The search determines the biaxial strain in the (001) plane at which the density of Au (fcc) reaches 18.762 g/cm³ to within 0.020 g/cm³, using r2SCAN calculations in the unnamed plane-wave code. Results are available solely for -2, -1, 0, +1 and +2 %.

The first run, at 0 %, gives 18.663 g/cm³. With the current value too low, the search moves to −2 %, because stretching a crystal usually lowers its density. This setting gives 18.798 g/cm³. A straight line through the last two runs reaches the target at about −1.5 %, and the nearest available setting, −1 %, gives 18.702 g/cm³. The search finds no suitable setting. Results for −2 % and −1 %, which are neighbours, bracket 18.762 g/cm³ without either falling within the tolerance. Interpolating linearly between them gives about −1.6 %, while the closest actual setting is −2 %, at 18.798 g/cm³.

The table below gives every run in sequence.

```
strain (%)  density (g/cm³)
0                    18.663
−2                   18.798
−1                   18.702
```